Among 9 crystals that contain zinc, the target is an effective electron mass of 0.174 mₑ to within 0.040 mₑ. Calculations use PBEsol in SIESTA and treat one candidate at a time. Lattice parameters and atomic positions were fixed at the values from a PBE relaxation. Earlier calculations give the band gap of each candidate, listed below.

| candidate | structure | band gap (eV) |
|---|---|---|
| Mg2Zn2GeSn3O12 | R3 | 1.9 |
| Zn7CdTeSe3S4 | Pm | 0.7 |
| ScZn2Ga3O8 | R-3m | 2.4 |
| MgZnW2O8 | P2 | 2.9 |
| Mg8ZnCdO10 | R-3m | 2.2 |
| Mg8ZnCdO10 | C2/m | 2.6 |
| Zn2P2O7 | C2/m | 3.7 |
| CaZnPt3O8 | R3m | 1.3 |
| ZnCdSn2O6 | R3 | 1.0 |

Earlier results for crystals that contain zinc show that those with a larger band gap mostly have a larger effective electron mass. This guides the choice of candidates. Candidate 1, Zn7CdTeSe3S4, yields 0.112 mₑ. Below target, so the search moves to ZnCdSn2O6, with a larger band gap (1.0 eV), and obtains 0.152 mₑ. This crystal fits the requirement within the tolerance, which completes the search after two runs.